Here the task is to find which share of Ga replaced by Al gives Ga3InO6 (Cm) a volume per atom of 10.6 Å³, within 0.1 Å³, and PBEsol calculations in VASP do the work. Now, runs can be done at 0, 33.3, 66.7 and 100 %, but not at any other setting.

First we try 66.7 %. That gives 11.0 Å³. That is too high, and from a single run we can't tell which way to move, so the second run goes at 100 %. It gives 10.6 Å³. That result is within the tolerance, and the search ends.